## A survey of crystals that contain boron for a prescribed effective hole mass

Which of 8 crystals that contain boron has an effective hole mass of 0.246 mₑ, to within 0.010 mₑ? To answer this, the effective hole mass is calculated with PBE in CP2K for one candidate at a time. The crystal structures had been relaxed beforehand with r2SCAN. Earlier calculations provide the band gap for every candidate, as given in the following table.

| candidate | band gap (eV) |
|---|---|
| YGaBN3 (P3m1) | 1.622 |
| GaInBN3 (P3m1) | 1.002 |
| AlGaBN3 (P3m1) | 2.897 |
| YScBN3 (Pm) | 0.898 |
| GaB5Sb2As4 (Cm) | 0.381 |
| GaB2PN2 (P3m1) | 0.848 |
| AlBP2 (P3m1) | 0.595 |
| Sc2InBN4 (P3m1) | 1.056 |

Among crystals that contain boron, a larger band gap has in earlier results mostly gone together with a larger effective hole mass. The search draws on this tendency.

For YGaBN3, the first candidate, the calculation yields 0.606 mₑ. This result is too high, so a crystal with a smaller band gap is taken next: AlBP2, with a band gap of 0.595 eV. It gives 0.434 mₑ. Being too high, this value points to a crystal with a smaller band gap. GaB5Sb2As4, with 0.381 eV, is calculated next and gives 0.246 mₑ. With this value, the crystal meets the target of 0.246 mₑ and the search is complete after three runs.